### Matching a required ionisation energy within films that contain aluminium

I want to find which of the 14 films that contain aluminium reaches an ionisation energy of 5.11 eV, within 0.06 eV. To answer this I calculate one candidate at a time with PBEsol in VASP 6.6.1.

The candidates and their band gaps, taken from earlier calculations, are listed below.

```
candidate           crystal structure                     film  band gap (eV)
AlGa2In2As5(11-20)                R3m                    8.3 Å            1.0
GaAlSb2(010)                   Pmc2_1                   22.5 Å            0.5
Al3AsP2(11-20)                   P3m1                    3.9 Å            2.1
AlCuTe2(11-20)                   P3m1                    4.2 Å            1.8
Al3Ga2Sb4As(11-20)                R3m                    4.3 Å            1.3
MgAlGaO4(11-20)                   R3m                    6.3 Å            2.6
AlP(11-20)                   wurtzite                    3.9 Å            2.2
AlAgS2(110)                     I-42d                    6.0 Å            1.8
Al2Ga2AsP2Cl3(100)                  –  10 Å, As at the surface            1.3
AlInO3(100)                      C2/m                    6.3 Å            2.6
AlIn3N4(11-20)                   P3m1                    8.6 Å            0.6
AlGaPN(010)                        Cm                    5.2 Å            1.2
Al3InSb3As(11-20)                 R3m                   13.0 Å            0.3
AlGa3As2P2(11-20)                 R3m                    5.9 Å            0.2
```

Earlier results for films that contain aluminium show that those with a larger band gap mostly have a higher ionisation energy. I used this to guide the choice. Starting with AlInO3(100), I obtain an ionisation energy of 6.79 eV. That is too high, so the next candidate should have a smaller band gap. I chose GaAlSb2(010), whose band gap is 0.5 eV. It gives 4.60 eV. A linear estimate from the last two results points to a band gap near 1.0 eV. The closest remaining crystal is AlGa2In2As5(11-20), at 1.0 eV, which gives 5.06 eV. The result meets the target value 5.11 eV, so this is the crystal I was looking for.